Among 14 crystals that contain indium, we look for one with a band gap of 0.464 eV within 0.090 eV. The band gap is calculated for one candidate at a time with r2SCAN in GPAW 26.7.0. The crystal structures had been relaxed beforehand with a different method, PBE.

For all candidates, the mean atomic mass is known in advance, as listed below.

| candidate | structure | mean atomic mass (u) |
|---|---|---|
| VInHg2As4 | I-4 | 108 |
| ScInAg2 | Heusler | 94 |
| GaInCu2S4 | I-4 | 55 |
| InNiAg | P6_3/mmc | 94 |
| ScZn4InO7 | P6_3/mmc | 41 |
| AlGaInAs3 | Imm2 | 73 |
| InP | wurtzite | 73 |
| AlIn4As5 | Cm | 86 |
| In3AsP2 | I-4m2 | 80 |
| Al3Ga2InN6 | Cm | 35 |
| Sc3InC | Pm-3m | 52 |
| AlInBN3 | P3m1 | 32 |
| InRh | CsCl type | 109 |
| Al2GaInN4 | P-42m | 37 |

The choice of candidates is guided by earlier results for crystals that contain indium. In these, the band gap is mostly smaller when the mean atomic mass is higher.

The search starts with Al3Ga2InN6, which gives 2.426 eV.

The value lies above the target. The next choice is ScInAg2, with a higher mean atomic mass of 94 u. It gives 0.000 eV.

The result is below the target. A lower mean atomic mass is chosen next: In3AsP2, with 80 u, which gives 0.489 eV.

This crystal is the one that was sought. Its value matches the target of 0.464 eV within the tolerance.